GaP (zinc blende): the strain along [001] under uniaxial stress required for a prescribed birefringence

To determine at which strain along [001] under uniaxial stress the birefringence of GaP (zinc blende) comes to 0.034 (within 0.003), we performed a series of r2SCAN+D3(BJ)-ATM calculations with the unnamed code. Runs can be carried out only at -1.6, -0.8, 0, +0.8 and +1.6 %, with no intermediate settings.

A first calculation at 0 % gives a value of 0.000.

Being too low, this value called for a second run to establish the direction, and at +0.8 % we find 0.016.

From a straight line through the last two points, the target should lie at roughly +1.70 %. The run at +1.6 %, the nearest setting available, yields 0.032.

The value is within the tolerance, which ends the search.